This search looks for the share of Cd replaced by Zn that brings the Poisson's ratio of CdO (zinc blende) to 0.399, within 0.002, using MACE-MPA-0 in MACE. The settings open to us are limited to 0, 25, 50, 75 and 100 %.

The first run, at 75 %, gives 0.370. This falls short, and the right direction is not yet known. A second run at 100 % gives 0.355. Drawing a straight line through the last two results puts the target near 27 %. Next run at 25 %, the nearest available, gives 0.400. This is within the tolerance, so the search ends.